## Search over the biaxial strain in the (001) plane for a target mean nearest-neighbour distance of Sr2Ti2Sb2OF2 (I4/mmm)

The aim is a mean nearest-neighbour distance of 2.465 Å for Sr2Ti2Sb2OF2 (I4/mmm), within 0.001 Å. The biaxial strain in the (001) plane required is searched for with PET-OMat-S in UPET 0.3.1. No settings other than 0, +0.75, +1.5 and +2.25 % were considered in the runs.

Starting at 0 %, a value of 2.441 Å is obtained. It is known that stretching a crystal usually moves its atoms apart. As the current value is too low, +0.75 % is run next and gives 2.449 Å.

A straight line through the last two runs reaches the target at about +2.25 %. The nearest available setting, +2.25 %, gives 2.465 Å. This is within the tolerance, and the search is ended.